The question here is at which pressure the band gap of MoS2 (R3m) reaches 0.955 eV, within 0.009 eV. We'll answer it with TASK calculations in GPAW. The structures themselves were relaxed beforehand with PBE+D3(BJ). We can only run it at 0, 0.5, 1, 1.5 and 2 GPa, so those are the settings to pick from.

The first run, at 0 GPa, gives 1.011 eV. Too high on the first try, and that was at the end of the range, so there is nothing further in that direction. We go to 1 GPa, which comes out at 0.912 eV. From a straight line through the last two runs, the target should be around 0.57 GPa. We run at 0.5 GPa, the nearest available setting, and get 0.958 eV. That's within the tolerance of the target, so we can stop here.